The task is to find the biaxial strain in the (001) plane at which the minimum direct gap of GeSnO4 (P2_1/c) reaches 0.674 eV, within 0.010 eV. PBE calculations in GPAW provide the answer. The setup permits calculations at -0.8, 0, +0.8 and +1.6 % and at no other settings.

The search begins at 0 %, which gives 0.804 eV.

Too high. Since one point does not fix the direction, a second run at -0.8 % follows and yields 0.878 eV.

From the last two runs, a linear estimate gives about +1.41 %. The closest setting is +1.6 %, and it gives 0.681 eV.

This is close enough to 0.674 eV to meet the tolerance, so no further runs follow.